Question: at which pressure does the mean nearest-neighbour distance of AlGaIn2O6 (P-6m2) come to 1.980 Å, within 0.002 Å? I answer it with PBE calculations in Quantum ESPRESSO. My choice is limited to 0, 3, 6 and 9 GPa.

The first run, at 0 GPa, gives 1.984 Å. So far the result is too high. I know that pressure usually brings the atoms closer together. That points to 3 GPa, and there I got 1.972 Å. There is no setting to report. The target sits between the results for the adjacent settings 0 GPa and 3 GPa, and neither is close enough. Of the two, 0 GPa is closer (1.984 Å). On a straight line between them, 1.980 Å corresponds to about 1.0 GPa.